Volume per atom screening of crystals of space group I-42d

Goal: pick, from 12 crystals of space group I-42d, a crystal with a volume per atom of 12.7 Å³ within 0.5 Å³. The volume per atom comes from PBE runs in VASP 6.6.1, one candidate at a time.

Each candidate's mean atomic mass is already known and appears below.

| candidate | mean atomic mass (u) |
|---|---|
| AlCuTe2 | 86.4 |
| CdSiAs2 | 72.6 |
| AlCuS2 | 38.7 |
| Ge2SnN4 | 45.7 |
| Si2PbN4 | 45.6 |
| ZnBeO2 | 26.6 |
| SiPbC2 | 64.8 |
| ScCuSe2 | 66.6 |
| MgGeAs2 | 61.7 |
| ScInN2 | 46.9 |
| Hf2SiN4 | 63.0 |
| GaAgSe2 | 83.9 |

The choice draws on earlier results for crystals of space group I-42d: where the mean atomic mass is higher, the volume per atom is mostly larger as well.

First, AlCuTe2 yields 28.1 Å³.

Too high. The next choice is Si2PbN4, with a lower mean atomic mass of 45.6 u, and it returns 12.0 Å³.

The linear estimate from the last two results points to a mean atomic mass near 47.4 u. We take ScInN2 (46.9 u), the nearest of those left, and get 15.3 Å³.

Above target. Next comes Ge2SnN4, with a lower mean atomic mass (45.7 u), and the result is 12.8 Å³.

That value meets the target, which identifies this crystal and ends the search.